Finding the biaxial strain in the (001) plane at which Sr6SiGeO2 (Pmma) reaches a target density

The task is to bring the density of Sr6SiGeO2 (Pmma) to 4.121 g/cm³, within 0.007 g/cm³, by changing the biaxial strain in the (001) plane. Each run is a PBE calculation in GPAW. Only a fixed set of settings can be used. These are 0, +0.8, +1.6 and +2.4 %.

We begin with 0 % and obtain 4.164 g/cm³. From physics we know that stretching a crystal usually lowers its density. The current value is too high, so we move to +1.6 %. The result is 4.069 g/cm³.

We draw a straight line through the last two results. It meets the target near +0.72 %. We run at +0.8 %, the closest setting, and get 4.116 g/cm³. The value matches 4.121 g/cm³ within the tolerance, and no further run is needed.